Screening crystals that contain silicon by transverse speed of sound

Problem: which of 8 crystals that contain silicon has a transverse speed of sound of 4.63 km/s, within 0.06 km/s? The transverse speed of sound is calculated with PET-OMat-S in UPET, one candidate at a time.

The following table lists the mean atomic mass of the candidates, which is known beforehand.

```
candidate,structure,mean atomic mass (u)
Si3GeSnC3,Pm,38.95
Si9Ge3N16,P1,24.81
VSiC2,P6_3mc,25.76
W3Si4Ge2,Cm,89.90
Ni4SiGe3,Pmn2_1,60.09
Ta3Si2Ge4,C2,98.84
TiMoSi2,P-6m2,50.00
Zr5SiN8,F-43m,42.59
```

For crystals that contain silicon, earlier results indicate that the transverse speed of sound is mostly lower where the mean atomic mass is higher. The choice of candidates follows this trend. Si9Ge3N16 is calculated first and gives 5.68 km/s. The last result is too high, so the next candidate has a higher mean atomic mass: Ni4SiGe3, with 60.09 u. It gives 2.68 km/s. A straight line through the last two results puts the target at a mean atomic mass of about 37.16 u. Of the remaining candidates, Si3GeSnC3 comes nearest (38.95 u). It gives 4.48 km/s. The last result is too low, so the next candidate has a lower mean atomic mass: VSiC2, with 25.76 u. It gives 4.67 km/s. This is the crystal that was looked for. The search took four runs.